Our goal is to find, among 14 crystals of space group Pm that contain nitrogen, a crystal with a maximum zone-centre phonon frequency without LO shift of 777 cm⁻¹, to within 20 cm⁻¹. The maximum zone-centre phonon frequency without LO shift is calculated with MACE-MPA-0+D3(BJ) in MACE, one candidate at a time. For every candidate we already know the mean atomic mass, listed below.

```
candidate     mean atomic mass (u)
Na2C2SN2O                     18.3
Y2AlGaIn2N6                   49.0
Si2Ge3SnN8                    36.1
Zr3Si3N8                      33.6
Ga2In2As3N                    76.0
Si3Pb3N8                      58.4
ZnIn6SiN8                     55.9
Lu2AlGaIn2N6                  63.4
SiGe4SnN8                     39.2
Hf3Si3N8                      52.3
SiGeSnN4                      39.4
ZnAl6SiN8                     23.0
ZnGa6SiN8                     39.0
ZrZnAl2N4                     33.3
```

Among crystals of space group Pm that contain nitrogen, earlier results show that a higher mean atomic mass mostly comes with a lower maximum zone-centre phonon frequency without LO shift. This guides which candidate we try next.

The first candidate is Na2C2SN2O, which gives 2200 cm⁻¹.

Too high. Ga2In2As3N, whose mean atomic mass is 76.0 u, is higher in mean atomic mass and gives 471 cm⁻¹.

The linear estimate from the last two results is a mean atomic mass of about 65.8 u. We take Lu2AlGaIn2N6 (63.4 u), the closest one left, and get 645 cm⁻¹.

A straight line through the two latest results crosses the target at a mean atomic mass of about 53.8 u. So we pick Hf3Si3N8, with 52.3 u, and get 865 cm⁻¹.

A straight line through the last two results puts the target at a mean atomic mass of about 56.7 u. Of the crystals left, ZnIn6SiN8 comes closest with 55.9 u, and it gives 768 cm⁻¹.

That matches the target of 777 cm⁻¹, and we can stop after five runs.